Which of 12 crystals that contain titanium has an effective electron mass of 0.216 mₑ, to within 0.040 mₑ? To answer this, the effective electron mass is calculated candidate by candidate with LDA, using CP2K.

The following table lists the minimum direct gap of each candidate, as known from earlier calculations.

| candidate | structure | minimum direct gap (eV) |
|---|---|---|
| TiPb3O6 | P4/mmm | 0.8 |
| ZrTiSn2O6 | Fm-3m | 1.7 |
| Ti2SnPb3O9 | P4mm | 2.2 |
| TiO2 | P6_422 | 3.5 |
| TiSiS4 | P-4m2 | 1.1 |
| Sc3Ti2N3O4 | I-4m2 | 0.3 |
| Ti2N2O | Cmc2_1 | 2.2 |
| Na2TiMoO6 | R3 | 1.8 |
| PbTiO3 | Amm2 | 2.2 |
| TiO2 | I4_1/amd | 2.4 |
| ScTiInSiO7 | P1 | 3.4 |
| CaLa2TiO6 | P2_1/c | 3.4 |

In earlier results for crystals that contain titanium, those with a larger minimum direct gap have mostly shown a larger effective electron mass too, and the selection of candidates relies on this.

We begin with TiO2 (I4_1/amd), and the calculation gives 0.516 mₑ. Since the result lies above the target, we turn to a crystal with a smaller minimum direct gap, namely ZrTiSn2O6 at 1.7 eV. It gives 0.227 mₑ. The crystal therefore matches the target within the tolerance and is the one the search was looking for.